Calculations with PBEsol in Quantum ESPRESSO 7.5 are used to find which of 14 crystals that contain gallium reaches a band gap of 0.71 eV, within 0.10 eV. We go through the candidates one by one. The atomic positions and cell shapes had already been relaxed with PBE. The present calculations start from those structures. The mean atomic mass of every candidate is known beforehand and is shown below.

```json
[
  {"candidate": "Al2Ga3P5 (R3m)", "mean atomic mass (u)": 41.8},
  {"candidate": "ScGaIn2O6 (R-3)", "mean atomic mass (u)": 44.0},
  {"candidate": "ScTaGa2Si2 (C2)", "mean atomic mass (u)": 70.3},
  {"candidate": "Y4Sc2GaInN8 (Pm)", "mean atomic mass (u)": 46.4},
  {"candidate": "Al2GaInO6 (Cm)", "mean atomic mass (u)": 33.5},
  {"candidate": "GaBi3Br3 (Pm-3m)", "mean atomic mass (u)": 133.8},
  {"candidate": "Ga6Se7 (P2_1/m)", "mean atomic mass (u)": 74.7},
  {"candidate": "Sc3Ga2N5 (I4/mmm)", "mean atomic mass (u)": 34.4},
  {"candidate": "ScGaN2 (P3m1)", "mean atomic mass (u)": 35.7},
  {"candidate": "ScGa3O6 (Cm)", "mean atomic mass (u)": 35.0},
  {"candidate": "Y3Sc3GaN7 (R3m)", "mean atomic mass (u)": 40.7},
  {"candidate": "Al4Ga2Sb3As2P (Pm)", "mean atomic mass (u)": 66.1},
  {"candidate": "AlGa (Aem2)", "mean atomic mass (u)": 48.4},
  {"candidate": "GaIn2As2N (P3m1)", "mean atomic mass (u)": 77.2}
]
```

We can make use of earlier results for crystals that contain gallium. In those, the mean atomic mass and the band gap mostly move in opposite directions, so a higher mean atomic mass points to a smaller band gap.

The first candidate is ScTaGa2Si2, which gives 0.00 eV. That is too low, so next we pick a crystal with a lower mean atomic mass: AlGa, at 48.4 u. It gives 0.00 eV. The result falls short of the target. So we look for a lower mean atomic mass and take Al2GaInO6, with 33.5 u. Its result is 2.56 eV. Following the straight line through the last two results leads to a mean atomic mass near 44.3 u. The best match left is ScGaIn2O6, at 44.0 u. Its value is 2.02 eV. The value is above the target. We therefore choose Y4Sc2GaInN8, which has a higher mean atomic mass of 46.4 u, and obtain 0.69 eV. That value is near enough to the target, and we stop here with this crystal.